We now use ABINIT and PBE to find out at what biaxial strain in its plane the band gap of ZnH2O2 (single layer) comes to 2.275 eV, allowing a tolerance of 0.005 eV. Note for beginners: the structures were not relaxed with the same method. That step was done beforehand with PBEsol. Each calculation has to use one of the settings listed here: 0, +0.5, +1 and +2 %.

Starting at 0 %, we obtain 2.247 eV. Our first run sat at one end of the range of settings, and the value it gave was too low. The only way forward is towards the other end, so we try +1 % next and obtain 2.304 eV. Using a linear estimate based on the last two runs, the target should lie at about +0.49 %. We try +0.5 %, the nearest available setting, which gives 2.276 eV. That is close enough. The answer is +0.5 %, giving 2.276 eV, found in three runs.

Here, in order, is the full list of runs that we have just worked through.

```
strain (%),band gap (eV)
0,2.247
1,2.304
0.5,2.276
```